**Finding a crystal with a chosen longitudinal speed of sound among crystals of space group P-6m2**

I want to find, among 12 crystals of space group P-6m2, one with a longitudinal speed of sound of 4.24 km/s, within 0.10 km/s. I compute the candidates one after another with SevenNet-l3i5 in SevenNet 0.13.0.

For each candidate the mean nearest-neighbour distance is available from earlier calculations and is listed here.

```
candidate   mean nearest-neighbour distance (Å)
Zr2Ta3NbN6                                 2.22
TiNb2CN2                                   2.24
Al5CuRu                                    2.63
Ti2Ta3NbN6                                 2.18
TaVCo6                                     2.48
Hf2Ta3NbN6                                 2.22
Zn2PCl                                     2.45
Mo2AlC                                     2.33
HfNbN2                                     2.25
Al2CuAuO4                                  1.94
Sr2NiCuAs2                                 2.70
FeCo4Ni3                                   2.48
```

Earlier results for crystals of space group P-6m2 show that those with a larger mean nearest-neighbour distance mostly have a lower longitudinal speed of sound. I use this to guide the choice of the next candidate.

My first calculation is for Al2CuAuO4. It gives 5.98 km/s. Since the result exceeds the target, I choose Mo2AlC, with a larger mean nearest-neighbour distance of 2.33 Å. It yields 6.67 km/s. The result for Mo2AlC moved away from the target, against the rule of thumb. The mean nearest-neighbour distance is clearly not all that counts. I continue the search. With the result above the target, I go to a larger mean nearest-neighbour distance and calculate Sr2NiCuAs2 (2.70 Å). It gives 4.20 km/s. With this crystal the target is met, and I end the search after three runs.